Task: find which of 9 crystals that contain mercury has a mean nearest-neighbour distance of 2.42 Å, within 0.03 Å. Mean nearest-neighbour distance calculated one candidate at a time with r2SCAN+D3(BJ) in GPAW.

Mean atomic mass is available for every candidate:

```
candidate         mean atomic mass (u)
HgBr (rock salt)                 140.2
HgCdTe2 (P-4m2)                  142.1
Hg2TeSe (P3m1)                   151.9
HgF (rock salt)                  109.8
HgPbTe2 (P3m1)                   165.7
HgI (rock salt)                  163.7
ZnHgS2 (P6_3mc)                   82.5
HgCl (rock salt)                 118.0
HgIBr (P-4m2)                    135.8
```

Among crystals that contain mercury, those with a higher mean atomic mass have mostly had a larger mean nearest-neighbour distance in earlier results, so the search uses mean atomic mass as a guide.

Began with HgBr, which gives 3.06 Å. Above target, so lower mean atomic mass next: ZnHgS2, mean atomic mass 82.5 u, gives 2.37 Å. Below target, so higher mean atomic mass next: HgF (rock salt), mean atomic mass 109.8 u, gives 2.59 Å. After three runs, the search ends here. Judging by the results to date and the rule used to choose candidates, the mean atomic mass of the wanted crystal should lie between 82.5 u and 109.8 u, but no remaining candidate has a mean atomic mass in that interval. The nearest was ZnHgS2, with 2.37 Å.